For AlCdAsSe (R3m) we ask which share of Al replaced by Ga gives a longitudinal speed of sound of 4.2 km/s within 0.1 km/s. The answer comes from a series of r2SCAN calculations carried out in VASP. Our choice is restricted to 0, 33.3, 66.7 and 100 %, because these are the only settings at which a run can be done.

We begin with 33.3 %, which gives 4.5 km/s. Since the result is too high and one run gives no direction, we add a run at 100 %. It gives 4.2 km/s. That is within the tolerance, and the search ends here.